Using VASP with PBEsol, we search for the share of Ta replaced by Nb at which TaNO (C2/m) reaches a band gap of 1.99 eV, within 0.02 eV. Calculations are available only at the following settings: 0, 25, 75 and 100 %.

At 100 %, the first calculation gives 1.72 eV.

Since the first run already sat at one end of the range of settings and its value was too low, the remaining candidates all lie on one side of it. Of these, 75 % comes next, and it gives 1.79 eV.

From a straight line through the two most recent results, the target lies at about 4 %. So the next run is at 0 %, the nearest available setting. It gives 2.19 eV.

A straight line through the last two runs reaches the target at about 38 %. The nearest available setting is 25 %, which gives 2.00 eV.

The search therefore ends after four runs, since the result is within the tolerance.